### Locating a crystal with a given maximum zone-centre phonon frequency without LO shift among crystals of space group R3m that contain sulfur

Among 15 crystals of space group R3m that contain sulfur, which one has a maximum zone-centre phonon frequency without LO shift of 341.71 cm⁻¹, to within 10.00 cm⁻¹? Each candidate is calculated in turn with PET-OMat-S, using UPET.

Earlier calculations give the bulk modulus of each candidate, as listed in the table below.

```
candidate    bulk modulus (GPa)
YNbCS                       139
KLaTeS                       29
MgZn4S5                      66
Cd5Hg2S7                     52
AgSbS2                       54
Mg3Hg2Se3S2                  46
Mg2Pb3Se2S3                  53
ZnBe3Se3S                    72
MgBe3Se2S2                   68
NaSbSeS                      38
GeSnSeS                      34
MnAlSbS                      48
Mg5SeS4                      52
Zn2TeS                       51
MgCd3SeS3                    51
```

Earlier results for crystals of space group R3m that contain sulfur show that those with a higher bulk modulus mostly have a higher maximum zone-centre phonon frequency without LO shift, and we use this to guide the choice. The search begins with Mg5SeS4, for which the result is 395.71 cm⁻¹. Too high. A lower bulk modulus should help, so Mg3Hg2Se3S2 is next, with a bulk modulus of 46 GPa. It gives 343.75 cm⁻¹. The target of 341.71 cm⁻¹ is met within the tolerance, so this is the crystal we wanted.